### Screening crystals that contain arsenic for a target minimum direct gap

Which of 11 crystals that contain arsenic has a minimum direct gap of 2.26 eV, within 0.04 eV? I calculate the minimum direct gap candidate by candidate with LAK in VASP 6.6.1. The crystal structures were relaxed beforehand with PBE. The table lists the known mean atomic mass of each candidate.

```
candidate	structure	mean atomic mass (u)
Al5As2P3	I-4m2	38
Mg2AsI	R3m	63
AlGaIn2As4	Cm	78
Ga2BAs3	P3m1	63
RuAs2	Pnnm	84
In3AsP2	I-4m2	80
AlInAsP	R3m	62
Al5SbAs3P	R3m	51
AlGaIn3As5	Cm	82
Al6GaAs6N	Imm2	50
Ga4In2As5P	Pm	76
```

Earlier results for crystals that contain arsenic show that those with a higher mean atomic mass mostly have a smaller minimum direct gap. I use this to guide the choice of the next candidate.

I start with Al6GaAs6N. Its minimum direct gap comes out as 1.66 eV.

The value is below the target. I move to Al5As2P3, whose mean atomic mass is lower (38 u), and obtain 2.29 eV.

This crystal is the one I was looking for, so the search ends here.